The aim is to locate the biaxial strain in the (100) plane for which TiO2 (I4_1/amd) has a density of 3.855 g/cm³, accurate to 0.010 g/cm³, and LAMMPS 22 Jul 2025 calculations at the Buckingham level serve this purpose. In practice this question can only be addressed at -1.6, -0.8, 0, +0.8 and +1.6 %, since these are the only settings at which runs are possible.

At 0 %, the initial calculation yields 3.900 g/cm³. The result so far was too high, and since stretching a crystal usually lowers its density, the next run used +0.8 %, which gave 3.851 g/cm³. The result is therefore close enough to the target, and the search concluded after two runs.